# Adjustment of biaxial strain in the (0001) plane to reach a specified density for Mg3Sb2 (P-3m1)

The biaxial strain in the (0001) plane at which the density of Mg3Sb2 (P-3m1) reaches 4.22 g/cm³, within 0.01 g/cm³, is determined from PBEsol calculations performed with the unnamed code. Only the settings -2.25, -1.5, -0.75 and 0 % were accessible to the calculations.

The search is started at -1.5 %, where 4.17 g/cm³ is obtained.

Because stretching a crystal usually lowers its density and the current value was too low, -2.25 % was chosen for the next run, giving 4.22 g/cm³. The target of 4.22 g/cm³ is thus met at -2.25 %, with 4.22 g/cm³, after two runs.